**Target mean nearest-neighbour distance for Ti2ZnPd (P4/mmm): a scan over biaxial strain in the (001) plane**

The aim is to find the biaxial strain in the (001) plane at which the mean nearest-neighbour distance of Ti2ZnPd (P4/mmm) reaches 2.689 Å, within 0.001 Å. Calculations with PBEsol in SIESTA answer this. Runs were possible only at the settings -1, 0, +1 and +2 %.

Run one is at +1 %, with a result of 2.700 Å. The value obtained so far is too high. Since stretching a crystal usually moves its atoms apart, the search moves to -1 %. This run gives 2.689 Å. The target is reached at -1 %, with 2.689 Å. In total, two runs were made.